This entry tracks a search for the share of Sn replaced by Ge that brings the mean nearest-neighbour distance of Ca3SnO (Pm-3m) to 2.569 Å, within 0.003 Å, using PBE calculations in VASP 6.6.1. Bear in mind that we can only look at 0, 33.3, 66.7 and 100 %, since those are the settings for which runs can be done here.

Starting from 0 %, the first result is 2.625 Å. The first run sat at one end of the available settings and its value came out too high. That leaves only the settings on one side, so the next run uses 66.7 %, which gives 2.582 Å. A straight line through the last two runs reaches the target at about 87 %. The nearest available setting is 100 %, which gives 2.567 Å. That meets the target within the tolerance, which ends the search after three runs.